Which of 13 crystals that contain gallium reaches a shear modulus of 60.9 GPa? A deviation of up to 2.0 GPa is accepted. The candidates are calculated one after the other, using PET-OMAD-S in UPET. Input data: the volume per atom of each candidate, from earlier calculations.

| candidate | structure | volume per atom (Å³) |
|---|---|---|
| Al4GaIn5As6P4 | Pm | 24.3 |
| Ga3As2N | P3m1 | 18.7 |
| Sc2Al3Ga | R-3m | 17.4 |
| AlGa4As5 | Imm2 | 22.8 |
| GaB2P3 | P3m1 | 14.1 |
| Al2Ga2PN3 | Pmm2 | 12.8 |
| Al2GaIn2P5 | Cm | 22.2 |
| Al3GaSb2As2 | R3m | 25.9 |
| Sc4AlGa3N8 | Pm | 12.4 |
| GaIr2Pb | P-6m2 | 18.5 |
| GaAl3N4 | I-42m | 10.7 |
| Ga6Sb5As | Cm | 27.5 |
| Al3GaSb4 | I-42m | 29.0 |

Earlier results cover crystals that contain gallium. Within this group, the shear modulus is mostly lower when the volume per atom is larger. This trend guides the next choice.

1. The first candidate is Al3GaSb4. Its shear modulus comes out as 28.8 GPa.
2. The last result is too low. A crystal with a smaller volume per atom is next. This is Al2GaIn2P5, with a volume per atom of 22.2 Å³. It gives 36.2 GPa.
3. The value lies below the target. So the next candidate should have a smaller volume per atom. Sc2Al3Ga is chosen, at 17.4 Å³. Its result is 60.9 GPa.

This is the crystal looked for. The search concludes.